Calculations with r2SCAN in VASP are performed on one candidate at a time to find which of 10 crystals that contain barium has a formation energy of -2.6987 eV/atom, within 0.1000 eV/atom.

As a starting point, the mean nearest-neighbour distance of each candidate, as determined in earlier calculations, is shown below.

```
candidate           mean nearest-neighbour distance (Å)
BaCaTi2O6 (P4mm)                                 2.0732
Ba2In2O5 (Ima2)                                  2.2179
BaAg2S2 (I4/mmm)                                 2.8111
Ba2NbFeO6 (Fm-3m)                                2.1802
Ba2AsCl (R-3m)                                   3.2824
Ba3Ti2O7 (Fmm2)                                  2.1394
BaSrHf2O6 (Fm-3m)                                2.2390
BaMgI2F2 (Cm)                                    2.4141
Ba2AuSbTe4 (Pmmm)                                3.2281
Ba3Ta2NiO9 (P-3m1)                               2.1629
```

Among crystals that contain barium, a larger mean nearest-neighbour distance has been found in earlier results to go mostly with a higher formation energy, and the selection was guided accordingly. The first candidate is Ba2AuSbTe4, for which a formation energy of -0.8197 eV/atom is obtained. To lower the result, a crystal with a smaller mean nearest-neighbour distance is selected: Ba2In2O5 (2.2179 Å). Its calculation yields -2.3541 eV/atom. The result lies above the target. Accordingly, BaCaTi2O6, whose mean nearest-neighbour distance of 2.0732 Å is smaller, is calculated next and gives -3.4371 eV/atom. A straight line through the last two results places the target at a mean nearest-neighbour distance of about 2.1719 Å. Of the remaining candidates, Ba2NbFeO6 comes nearest (2.1802 Å) and gives -2.8933 eV/atom. No further crystal was identified. From the results obtained so far and the rule used to guide the search, the desired crystal is expected to have a mean nearest-neighbour distance between 2.1802 Å and 2.2179 Å, yet none of the remaining candidates falls in this interval. The closest value was found for Ba2NbFeO6, at -2.8933 eV/atom.